**Search for a target product of resistivity and mean free path among crystals of space group I4/mmm that contain ruthenium**

The question considered is which of 13 crystals of space group I4/mmm that contain ruthenium reaches a product of resistivity and mean free path of 7.8 ×10⁻¹⁶ Ω m², with a tolerance of 0.5 ×10⁻¹⁶ Ω m². The product of resistivity and mean free path is computed candidate by candidate, with r2SCAN in the unnamed code.

The volume per atom of each candidate is known from earlier calculations and is listed below.

<table>
<tr><th>candidate</th><th>volume per atom (Å³)</th></tr>
<tr><td>Ru2Mo</td><td>14.267</td></tr>
<tr><td>Nb2Ru</td><td>16.544</td></tr>
<tr><td>Cu2Ru</td><td>12.283</td></tr>
<tr><td>LaRu2P2</td><td>17.775</td></tr>
<tr><td>HfRu2Si2</td><td>15.329</td></tr>
<tr><td>YRu2Si2</td><td>16.546</td></tr>
<tr><td>LuRu2Si2</td><td>16.116</td></tr>
<tr><td>PtRhRu2</td><td>13.963</td></tr>
<tr><td>LaRu2Si2</td><td>17.877</td></tr>
<tr><td>Ta2CuRu</td><td>15.198</td></tr>
<tr><td>Ta2Ru</td><td>16.466</td></tr>
<tr><td>Ta2PtRu</td><td>15.917</td></tr>
<tr><td>LaRu2Ge2</td><td>18.818</td></tr>
</table>

Earlier results for crystals of space group I4/mmm that contain ruthenium show that those with a larger volume per atom mostly have a larger product of resistivity and mean free path. This guides the choice of the next candidate.

1. The first calculation, for YRu2Si2, yields 13.5 ×10⁻¹⁶ Ω m².
2. The value is above the target. Next comes a crystal with a smaller volume per atom: PtRhRu2, at 13.963 Å³. Its result is 3.9 ×10⁻¹⁶ Ω m².
3. A straight line through the last two results puts the target at a volume per atom of about 15.012 Å³. Of the remaining candidates, Ta2CuRu comes nearest (15.198 Å³) and gives 8.4 ×10⁻¹⁶ Ω m².
4. As the result exceeds the target, the next candidate should have a smaller volume per atom. Ru2Mo, with 14.267 Å³, yields 4.5 ×10⁻¹⁶ Ω m².

The search closes here without a result. According to the results collected and the rule used to guide the search, a crystal meeting the aim would have a volume per atom from 14.267 Å³ to 15.198 Å³, and no untried candidate lies in this range. The closest approach, 8.4 ×10⁻¹⁶ Ω m², belongs to Ta2CuRu.